For LaZn2 (P6/mmm), we want the pressure that gives a Fermi velocity of 4.39 ×10⁵ m/s within 0.03 ×10⁵ m/s. Calculations with PBEsol in the unnamed plane-wave code settle this. The set of possible settings is limited to 0, 1, 2, 3 and 4 GPa.

We start at 0 GPa and obtain 4.04 ×10⁵ m/s. Since the first run already used a setting at the edge of the range and gave too low a value, only one direction is left. The run with 1 GPa gives 4.22 ×10⁵ m/s. A straight line through the two latest results hits the target at about 1.9 GPa. The closest setting is 2 GPa, with a result of 4.37 ×10⁵ m/s. This result is close enough to 4.39 ×10⁵ m/s, so we stop here.